The question is at which biaxial strain in the (11-20) plane the density of In6SbAs5 (P3m1) reaches 5.60 g/cm³, within 0.02 g/cm³. I answer it with PBEsol calculations in VASP 6.6.1. The set of settings I can compute is fixed to -4.5, -3, -1.5 and 0 %, and no other setting can be checked.

The first run, at -3 %, gives 5.81 g/cm³. The result so far is too high. Since stretching a crystal usually lowers its density, I move to 0 %, which gives 5.60 g/cm³. This is within the tolerance, so I stop here.